Which biaxial strain in the (11-20) plane gives SnC (P6_3mc) a band gap of 1.172 eV, to within 0.006 eV? We find out by calculating with r2SCAN in VASP. We don't relax the structures in these runs. That step uses PBEsol, a different method, and happens first. Here the calculations cover -2.4, -1.6, -0.8 and 0 % and no other settings.

The first run, at -1.6 %, gives 1.210 eV. We're above the target, but with a single run we can't tell which direction helps. So we run at 0 % and get 1.126 eV. We take a linear estimate through the last two runs: about -0.88 %. The nearest available setting, -0.8 %, gives 1.172 eV. That is within the tolerance, so we stop here after three runs.

Here are all the runs we just went through, in the order we made them.

```json
[
  {"strain (%)": -1.6, "band gap (eV)": 1.210},
  {"strain (%)": 0, "band gap (eV)": 1.126},
  {"strain (%)": -0.8, "band gap (eV)": 1.172}
]
```